Our goal is a crystal with a static permittivity of 9.69, within 0.40, among 9 crystals that contain vanadium. With r2SCAN in the unnamed code, we calculate one candidate at a time until we find one.

Before starting, we gather the band gap of each candidate from earlier calculations in the following table.

| candidate | structure | band gap (eV) |
|---|---|---|
| LaVO4 | I4_1/amd | 3.454 |
| ScVO4 | I4_1/a | 2.774 |
| YV2InO8 | I-4 | 2.487 |
| LuVO4 | I4_1/amd | 3.323 |
| YScV2O8 | I-4 | 2.860 |
| LaYV2O8 | I-4 | 3.227 |
| YVO4 | I4_1/a | 3.175 |
| VGa3O7 | R3m | 3.718 |
| Li3VO4 | Pmn2_1 | 4.450 |

For crystals that contain vanadium, earlier results suggest that a larger band gap mostly goes with a lower static permittivity. This trend helps us decide which candidate to try next.

Our first choice is ScVO4. Its static permittivity is 21.77.

Because the value is above the target, we look for a larger band gap and take Li3VO4 (4.450 eV). Its result is 6.51.

Because the value is below the target, we look for a smaller band gap and take LaVO4 (3.454 eV). Its result is 11.96.

A straight line through the last two results puts the target at a band gap of about 3.869 eV. Nearest remaining: VGa3O7 (3.718 eV), which gives 9.93.

This is the crystal we wanted, found after four runs.